Using PBE+D3(BJ) in VASP 6.6.1, we go through 9 crystals of space group Ima2 one by one, looking for a band gap of 1.352 eV within 0.200 eV. The table below lists the volume per atom for each candidate, taken from earlier calculations.

| candidate | volume per atom (Å³) |
|---|---|
| BeBrCl | 24.4 |
| SiPBr | 26.2 |
| GeSeS | 26.9 |
| BeBrF | 21.5 |
| SiAsCl | 26.7 |
| SiPI | 28.9 |
| BeIBr | 30.4 |
| SiPCl | 24.8 |
| SiSeS | 25.5 |

For crystals of space group Ima2, earlier calculations suggest that the volume per atom and the band gap tend to move in opposite directions: a larger volume per atom mostly means a smaller band gap. That guides which candidate to try.

Our first calculation is for SiPBr and gives 0.951 eV. That is too low, so a crystal with a smaller volume per atom is next: SiPCl, whose volume per atom is 24.8 Å³. It gives 1.396 eV. That matches the target of 1.352 eV, and the search ends after two runs.